The goal was to identify which of 9 crystals of space group Cm that contain selenium has a density of 5.56 g/cm³ to within 0.06 g/cm³. For this purpose, the density was calculated with PET-MAD-S 1.6 in UPET, one candidate after another. Each candidate's mean atomic mass was known beforehand and is given in the table below.

| candidate | mean atomic mass (u) |
|---|---|
| Cd5HgTeSe5 | 107.1 |
| Zn5Se2S3 | 58.1 |
| Zn6Te5Se | 92.4 |
| ZnCdSn3Se5 | 92.9 |
| Ge3Sb2Te3Se3 | 98.3 |
| Mg2ZnCdSe4 | 67.8 |
| MgZnHg6Se2S6 | 102.7 |
| Ge3Sb2Te3Se2S | 94.0 |
| TiCu4GeSe3S3 | 59.0 |

Earlier results for crystals of space group Cm that contain selenium show that those with a higher mean atomic mass mostly also have a higher density, and this trend guided the choice among the candidates. The first candidate, Ge3Sb2Te3Se2S, gives a density of 5.37 g/cm³. As the value lies below the target, the search continued with Ge3Sb2Te3Se3, which has a higher mean atomic mass of 98.3 u and gives 5.57 g/cm³. Its value matches the target of 5.56 g/cm³ within the tolerance, so this is the crystal that was sought.